# Adjusting the strain along [001] under uniaxial stress to obtain a given density in Ta2O5 (Pmmn)

The aim here is to find the strain along [001] under uniaxial stress that gives Ta2O5 (Pmmn) a density of 7.509 g/cm³ within 0.008 g/cm³. All calculations were done with PET-OMat-S in UPET 0.3.1. Only -1.5, -0.75, 0, +0.75 and +1.5 % can be used as settings.

A first run at 0 % results in 7.415 g/cm³.

At this point the result was too low. It is known that stretching a crystal usually lowers its density, so the next run used -1.5 % and gave 7.510 g/cm³.

This is within the tolerance of the target, so I stopped the search here.

By interpolation between the runs, the value of exactly 7.509 g/cm³ corresponds to roughly -1.484 %.